**Crystals that contain arsenic: selection by formation energy**

Which of 13 crystals that contain arsenic has a formation energy of -0.10 eV/atom, within 0.01 eV/atom? Candidates are run in turn with PET-OMat-S+D3(BJ) in UPET 0.3.1.

For guidance, the mean atomic mass of each candidate is known and tabulated here.

```
candidate,structure,mean atomic mass (u)
Al5AsP4,Imm2,33
Ga4SbAsP2,Pm,67
AlGa4As4P,Cm,64
SbAsS2I2,Pmc2_1,86
AlGa4As5,I-4,68
Al2GaAsP2,P3m1,43
Al3BAs4,Amm2,49
AlIn4Sb3As2,R3m,100
Al2InSbAs2,I-4m2,73
In4SbAsP2,Pm,90
Ga3In2AsP4,Imm2,64
Ga5AsP4,Imm2,55
In3AsP2,Cc,80
```

The choice of candidates follows a trend seen earlier for crystals that contain arsenic. Where the mean atomic mass is higher, the formation energy is mostly higher as well. Al2GaAsP2 is calculated first and gives -0.47 eV/atom. This is too low, so a crystal with a higher mean atomic mass is next: In4SbAsP2, with 90 u. It gives -0.10 eV/atom. This is the crystal that was looked for, and the search ends.